This section searches for the pressure at which Mg3CdO4 (Cm) has a volume per atom of 12.47 Å³, within 0.03 Å³. The runs use SevenNet-l3i5 in SevenNet. No values are stored for settings other than 0, 2, 4 and 6 GPa.

A first calculation at 0 GPa yields 12.66 Å³. The value so far is too high. Since pressure lowers the volume per atom, the next run uses 4 GPa, which gives 12.27 Å³. Following a straight line through the last two points, the target should be reached near 1.9 GPa. At 2 GPa, the closest available setting, the result is 12.46 Å³. That result is close enough to 12.47 Å³, and the search stops after three runs.